## A wanted effective electron mass within a set of crystals of four elements

Which of these 10 crystals of four elements has an effective electron mass of 2.399 mₑ, within 0.080 mₑ? We calculate the effective electron mass with PBEsol+U in VASP, one candidate at a time. Before these calculations, the structures had been relaxed with PBEsol, which is not the method used for the values here. Earlier calculations provide the band gap for all candidates, listed here.

```json
[
  {"candidate": "TiSnPb2O6 (R3m)", "band gap (eV)": 2.7},
  {"candidate": "CdCo2SnO6 (R3)", "band gap (eV)": 1.5},
  {"candidate": "Mg3Zn2CdO6 (Cm)", "band gap (eV)": 1.7},
  {"candidate": "K2LiVS4 (Fddd)", "band gap (eV)": 1.8},
  {"candidate": "ZnCd3SeS3 (R3m)", "band gap (eV)": 1.1},
  {"candidate": "Sr2HfTiO6 (P4/mcc)", "band gap (eV)": 3.1},
  {"candidate": "MgTi2NiO6 (R3)", "band gap (eV)": 3.3},
  {"candidate": "ZrTiPb2O6 (Amm2)", "band gap (eV)": 2.2},
  {"candidate": "Sr2HfTiO6 (P4/mbm)", "band gap (eV)": 2.5},
  {"candidate": "Zn2AlIn3O8 (R-3m)", "band gap (eV)": 1.7}
]
```

Among crystals of four elements, a larger band gap has mostly gone with a larger effective electron mass in earlier results. This tells us where to look first. We start with TiSnPb2O6. Its effective electron mass is 0.366 mₑ. Too low. We therefore choose MgTi2NiO6, with a larger band gap of 3.3 eV, and obtain 2.391 mₑ. That is within the tolerance, so this crystal is the one we wanted.